The aim is to find, among 14 crystals of three elements, one with a Debye temperature of 358 K, within 30 K. Candidates are calculated one at a time with PET-MAD-S 1.6+D3(BJ) in UPET. For the candidates, earlier calculations provide the mean nearest-neighbour distance listed here.

| candidate | mean nearest-neighbour distance (Å) |
|---|---|
| Si3GeO8 (P2/m) | 1.782 |
| Ga2In3Sb5 (Cm) | 2.710 |
| In4SbP3 (Amm2) | 2.577 |
| MgSiO3 (R-3) | 1.804 |
| ScInN2 (R3m) | 2.113 |
| IrPS (Pmn2_1) | 2.251 |
| In4SbAs3 (Amm2) | 2.651 |
| In3AsP2 (Cm) | 2.558 |
| Hg2TeSe (R3m) | 2.709 |
| B2PN (P-4m2) | 1.745 |
| Al4GaAs5 (Cm) | 2.445 |
| YSc5N6 (P2/m) | 2.236 |
| Mg3Te2S (I-4m2) | 2.628 |
| NaAgCl2 (P4/mmm) | 2.771 |

The choice is guided by earlier results for crystals of three elements: those with a larger mean nearest-neighbour distance mostly have a lower Debye temperature.

The first candidate is ScInN2, with a Debye temperature of 411 K.

Too high. Next comes YSc5N6, whose mean nearest-neighbour distance is larger at 2.236 Å, and it gives 844 K.

Against the rule of thumb, YSc5N6 lies further from the target, which shows that mean nearest-neighbour distance alone does not decide. The search continues. Since the result is too high, Ga2In3Sb5 is chosen for its larger mean nearest-neighbour distance (2.710 Å). It gives 214 K.

Using a straight line through the last two results, the target mean nearest-neighbour distance is about 2.602 Å. Among the remaining candidates In4SbP3 is closest, at 2.577 Å, and yields 248 K.

From a linear estimate through the last two results, the target lies near a mean nearest-neighbour distance of 2.147 Å. The closest remaining candidate is IrPS, at 2.251 Å, giving 466 K.

Drawing a straight line through the last two results points to a mean nearest-neighbour distance of about 2.413 Å. Al4GaAs5, with 2.445 Å, is nearest among those left and gives 368 K.

With the target of 358 K met within the tolerance, this crystal is the one that was looked for.